Goal: the pressure at which Al9Ru2 (P2_1/c) has a lattice parameter c of 8.7793 Å, within 0.0100 Å. Calculations with PBE in the unnamed code. Choice of setting is restricted to 0, 1.5, 3 and 6 GPa.

Beginning at 6 GPa: 8.6257 Å. The result so far is too low, and pressure usually shortens the lattice parameters. 3 GPa is therefore next and gives 8.7265 Å. The last two points, joined by a straight line, give about 1.4 GPa. Closest available is 1.5 GPa, giving 8.7777 Å. This is within tolerance, and the search ends after three runs.